Search for a target Fermi velocity among crystals of space group P3m1

Among 11 crystals of space group P3m1, one with a Fermi velocity of 3.789 ×10⁵ m/s, to within 0.100 ×10⁵ m/s, is sought. Each candidate is calculated in turn with PW91 in FLEUR. Geometries were taken from a prior relaxation with PBE.

Known values of the mean atomic mass for all candidates are given below.

\begin{tabular}{lr}
\hline
candidate & mean atomic mass (u) \\
\hline
TiAl2Co & 40 \\
PdPtBiSb & 158 \\
AlCo2Cu & 52 \\
GeSnPb2 & 151 \\
AlFeSbN & 55 \\
TiAl2Ni & 40 \\
AlFeAsN & 43 \\
ReMo & 141 \\
InAgSO & 68 \\
NbWCN & 76 \\
TiAl2Ag & 52 \\
\hline
\end{tabular}

The choice among crystals of space group P3m1 is guided by earlier results. Within crystals of space group P3m1, a higher mean atomic mass mostly comes with a higher Fermi velocity. The first candidate is InAgSO, with a Fermi velocity of 2.784 ×10⁵ m/s. With the value too low, the next candidate is NbWCN, with a higher mean atomic mass (76 u). It yields 3.801 ×10⁵ m/s. The search ends with this crystal, which meets the target of 3.789 ×10⁵ m/s after two runs.